Using SevenNet-l3i5+D3(BJ) in SevenNet, I compute the maximum zone-centre phonon frequency without LO shift of one candidate after another among 9 crystals of three elements until one is at 843.4 cm⁻¹ to within 20.0 cm⁻¹. From earlier calculations I already have the mean nearest-neighbour distance of each candidate:

\begin{tabular}{lr}
\hline
candidate & mean nearest-neighbour distance (Å) \\
\hline
MgTiO3 (cubic perovskite) & 2.07 \\
Ti2SN2 (Cmc2\_1) & 1.97 \\
HfGeO4 (P2/c) & 1.91 \\
MgCdCl4 (C2/m) & 2.54 \\
GaNO4 (I-4) & 1.47 \\
Sc4GaN5 (R-3m) & 2.21 \\
ZnSnO3 (R3m) & 2.05 \\
GdScF6 (P-3m1) & 2.18 \\
GaIn2Sb3 (Cc) & 2.71 \\
\hline
\end{tabular}

From what I have seen before for crystals of three elements, the maximum zone-centre phonon frequency without LO shift tends to fall as the mean nearest-neighbour distance rises. I pick candidates on that basis. First run: GaIn2Sb3, with a maximum zone-centre phonon frequency without LO shift of 197.9 cm⁻¹. To bring the value up I chose HfGeO4, whose mean nearest-neighbour distance of 1.91 Å is smaller. Its result is 832.8 cm⁻¹. This is within tolerance, so the search ends here after two runs.